Which biaxial strain in the (001) plane brings the density of TiAlCoAg (P4mm) to 7.16 g/cm³, within 0.01 g/cm³? The answer is sought with PBEsol in VASP. Calculations are available only at the following settings: -3.6, -2.4, -1.2 and 0 %.

The search begins at -2.4 %, with a result of 7.25 g/cm³. So far the result is too high. It is known that stretching a crystal usually lowers its density. The search therefore continues with 0 % and obtains 7.16 g/cm³. The result is close enough to the target of 7.16 g/cm³, and the search stops here.